In this part we want to find the strain along [010] under uniaxial stress at which the mean nearest-neighbour distance of Si2Ge9Sn (Cm) reaches 2.4888 Å, within 0.0006 Å. To answer this we ran calculations with optB88-vdW in CP2K. Our choice was restricted to the settings we could actually run, which were 0, +1.5, +3 and +4.5 %.

We started at +3 % and got 2.4934 Å.

Since stretching a crystal usually moves its atoms apart and our value was too high, it made sense to try +1.5 % next. That run gave 2.4892 Å.

This meets the target of 2.4888 Å within the tolerance, which ends the search.